## The density of crystals of space group P6/mmm and the choice of a crystal

Among 13 crystals of space group P6/mmm, we look for one whose density is 6.707 g/cm³, to within 0.200 g/cm³. Each candidate is calculated in turn with PBE, using the unnamed plane-wave code. The mean atomic mass is already known for all candidates. It is listed in the following table.

| candidate | mean atomic mass (u) |
|---|---|
| Ge2F3 | 40.45 |
| In3P | 93.86 |
| TaW2Ge3 | 127.75 |
| Ca2Zr2N | 55.32 |
| BAs2 | 53.55 |
| K3LuN2 | 53.38 |
| ZrSi3 | 43.87 |
| TiRu2 | 83.34 |
| ZrGaH3 | 32.79 |
| Al3Ag4 | 73.20 |
| CuRu4 | 93.57 |
| Zn4SeO3 | 48.56 |
| KTe2Cl | 82.44 |

In earlier results for crystals of space group P6/mmm, the crystals whose mean atomic mass is higher mostly have a density that is higher. This trend guides the choice.

The first candidate is Zn4SeO3, whose density comes out as 4.419 g/cm³.

This is too low, so the next candidate should have a higher mean atomic mass: Al3Ag4, with a mean atomic mass of 73.20 u. It gives 6.640 g/cm³.

Its result lies within the tolerance of the target, so this is the crystal sought, found after two runs.